The share of Ni replaced by Co is to be found at which Al7Ni5Pt2 (P2/m) has a density of 8.051 g/cm³, within 0.010 g/cm³. Calculations are done with SevenNet-l3i5 in SevenNet. The available settings are limited to 0, 60, 80 and 100 %.

At 60 %, the first result is 8.186 g/cm³. This lies above the target. For a second point, the run at 80 % gives 8.238 g/cm³. A straight line through the last two runs reaches the target at about 8 %. The nearest available setting, 0 %, gives 8.048 g/cm³. This is within the tolerance of the target, and the search ends.